There are 15 crystals of four elements to choose from. We look for one with a longitudinal speed of sound of 7.6 km/s, within 0.1 km/s. The longitudinal speed of sound is calculated with SevenNet-0+D3(BJ) in SevenNet 0.13.0, one candidate at a time.

The table below lists the volume per atom of each candidate from earlier calculations.

```
candidate   structure  volume per atom (Å³)
Mg2ZrSiO6          R3                 10.06
ZrTi3S4O4          Cm                 18.64
MgHf2ZnO6          R3                 11.54
NaSn2BiO6      P4/mmm                 13.31
AlInCdO4          R3m                 12.49
HfTi2VO8           Cm                 12.62
Cd4TeSeS2        P3m1                 28.26
Ba2NbAlO6       Fm-3m                 12.91
Ga3AsP2O12         C2                 13.27
YScTa2O8           P2                 12.35
La2ScAlO6        C2/m                 12.05
Zn5HgSe2S4         Cm                 21.50
Al2Ga3InN6       P31m                 11.69
TaPbSbO6        F-43m                 13.89
BaSrZr2O6       Fm-3m                 14.86
```

For crystals of four elements, earlier results link two properties. A larger volume per atom mostly comes with a lower longitudinal speed of sound. We pick candidates with this in mind.

The first candidate is YScTa2O8. Its longitudinal speed of sound comes out as 5.4 km/s.

We are below the target. Next is Mg2ZrSiO6, with a smaller volume per atom of 10.06 Å³. Its result is 7.7 km/s.

This crystal meets the tolerance. The search ends after two runs.